For GaSb (zinc blende), the share of Sb replaced by As was sought at which the calculated longitudinal speed of sound equals 4.40 km/s within 0.04 km/s. All runs used PBEsol in VASP. At 0, 25, 50, 75 and 100 %, and at no other setting, runs could be performed.

Starting at 75 %, the calculation yields 4.64 km/s.

With the result too high and no direction yet known, a second calculation at 100 % gives 4.89 km/s.

Next, 50 % is chosen as the available setting nearest to 51 %, where a straight line through the last two results meets the target. It gives 4.43 km/s.

At 50 %, the value of 4.43 km/s agrees with 4.40 km/s within the tolerance.